Calculations with rev-vdW-DF2 in VASP, one candidate at a time, are used to find which of 13 sheets that contain germanium has a minimum direct gap of 0.85 eV, within 0.04 eV. From earlier calculations we already know the mean nearest-neighbour distance of every candidate. These values are collected in the following table.

```
candidate,form,mean nearest-neighbour distance (Å)
La2GeI2,3 layers,3.160
GeI2,2 layers,3.018
GeBi2Te4,"parallel, Te over Te",3.031
GeSnSeS,4 layers,2.568
Ge2PBr,single layer,2.500
GeSn3Se4,single layer,2.754
GeSn2Se3S3,single layer,2.564
Ge2Sb2S5,2 layers,2.689
Al2Ge2S5,single layer,2.515
GeSe,5 layers,2.608
Ge2BiSbSe5,"parallel, Se over Sb",2.824
GeO,5 layers,2.082
GeS,5 layers,2.451
```

Earlier calculations on sheets that contain germanium show that the minimum direct gap mostly decreases as the mean nearest-neighbour distance increases. This rule, which we apply only to sheets that contain germanium, guides the choice.

1. Starting with Al2Ge2S5, we find a minimum direct gap of 1.10 eV.
2. We are above the target, so we move to Ge2Sb2S5, with a larger mean nearest-neighbour distance of 2.689 Å. Its result is 0.46 eV.
3. Drawing a straight line through the last two points, we expect the target near a mean nearest-neighbour distance of 2.583 Å. The closest remaining candidate is GeSnSeS, at 2.568 Å, which yields 0.86 eV.

That matches the target of 0.85 eV, and the search is complete.